TiO2 (P2_1/c): biaxial strain in the (010) plane required for a given effective electron mass

Calculations with PBEsol in VASP 6.6.1 are used to find the biaxial strain in the (010) plane at which the effective electron mass of TiO2 (P2_1/c) equals 1.440 mₑ to within 0.020 mₑ. The available settings are limited to -1.5, -1, -0.5 and 0 %, and no runs are possible in between.

The initial calculation is made at 0 % and returns 1.803 mₑ.

Setting -1 % was chosen next. The first run, at the end of the available range, had given a value above the target, which leaves only settings on one side. The run with -1 % gives 1.522 mₑ.

The last two runs, joined by a straight line, point to roughly -1.29 %. Run at -1.5 %: 1.440 mₑ.

This agrees with the target within tolerance, which ends the search.

The runs described above are listed below in the order in which they were carried out.

| strain (%) | electron mass (mₑ) |
|---|---|
| 0 | 1.803 |
| -1 | 1.522 |
| -1.5 | 1.440 |